## Finding the biaxial strain in the (0001) plane that gives Zn2TeS (P3m1) a wanted density

We want the density of Zn2TeS (P3m1) to be 4.998 g/cm³, within 0.010 g/cm³, and vary the biaxial strain in the (0001) plane to get there. The calculations use PBEsol in VASP. Only the following settings can be run: 0, +1, +2 and +3 %.

We start at 0 % and obtain 5.138 g/cm³. Current value: too high. Because stretching a crystal usually lowers its density, the search moves toward +1 %. Result: 5.066 g/cm³. A straight line through the last two runs reaches the target at about +1.9 %. The nearest available setting is +2 %, which gives 4.995 g/cm³. This is within the tolerance, so the search stops here.